The question is which share of Si replaced by Sn gives SiO2 (P6_3/mmc) a formation energy of -1.718 eV/atom, to within 0.080 eV/atom. I answered it with MS2 calculations in VASP 6.6.1. Runs are only available at 0, 25, 50, 75 and 100 %.

The first run, at 25 %, gives -2.451 eV/atom. Too low. With one point the direction is unclear, so a second run at 75 % gives -1.675 eV/atom. 75 % does it, with -1.675 eV/atom against the target of -1.718 eV/atom. Total: two runs. Between the runs, exactly -1.718 eV/atom corresponds to about 72.2 % by interpolation.